### Matching a target effective electron mass within a set of crystals of two elements

This section searches 9 crystals of two elements for an effective electron mass of 0.302 mₑ within 0.007 mₑ. Each candidate is calculated in turn with PBE+SOC in Elk. A relaxation with r2SCAN provides the crystal structures used here. Earlier calculations give the minimum direct gap of each candidate, as the following table lists.

\begin{tabular}{lr}
\hline
candidate & minimum direct gap (eV) \\
\hline
KI & 3.628 \\
KF & 6.236 \\
InCl & 1.413 \\
LiCl & 6.412 \\
NaCl & 5.155 \\
KBr & 4.271 \\
KCl & 5.156 \\
BaO & 2.065 \\
TlCl & 2.327 \\
\hline
\end{tabular}

Earlier results for crystals of two elements show that those with a larger minimum direct gap mostly have a larger effective electron mass. This guides the choice of candidates.

We begin with BaO, which gives 0.514 mₑ. This is too high, so we turn to a crystal with a smaller minimum direct gap: InCl, with 1.413 eV, which gives 0.300 mₑ. The value lies within the tolerance, so this is the crystal in question and no further candidates need checking.